## Matching a wanted formation energy across crystals that contain tungsten

Which of 13 crystals that contain tungsten has a formation energy of 0.42 eV/atom, within 0.10 eV/atom? We calculate the formation energy for one candidate at a time, with r2SCAN in GPAW.

For all candidates the mean atomic mass is known in advance. Here it is:

\begin{tabular}{lrr}
\hline
candidate & structure & mean atomic mass (u) \\
\hline
TaW & P3m1 & 182.4 \\
ZrW3Si8 & Amm2 & 72.3 \\
Ti3TaW4 & Cmmm & 132.5 \\
ZrWSi & P-62m & 101.0 \\
AlW2Mo & Imm2 & 122.7 \\
Cu12W & Im-3 & 72.8 \\
Ba3WO6 & Fm-3m & 69.2 \\
TaNbWMoAs8 & Cm & 96.1 \\
HfWN & P31m & 125.4 \\
VWN2 & P-6m2 & 65.7 \\
TiNbW2Si4 & Pmm2 & 77.6 \\
WSiO4 & I4\_1md & 46.0 \\
HfNbW2Si4 & Pmm2 & 93.9 \\
\hline
\end{tabular}

We draw on earlier results for crystals that contain tungsten. In these, a higher mean atomic mass mostly means a higher formation energy. That steers the choice.

We start with ZrWSi. The result is -0.56 eV/atom. Too low. Ti3TaW4 has a higher mean atomic mass, 132.5 u. Its result is 0.02 eV/atom. The value falls short. We choose TaW, whose mean atomic mass of 182.4 u is higher. The calculation yields 0.35 eV/atom. This is within the tolerance of the target, and the search stops after three runs.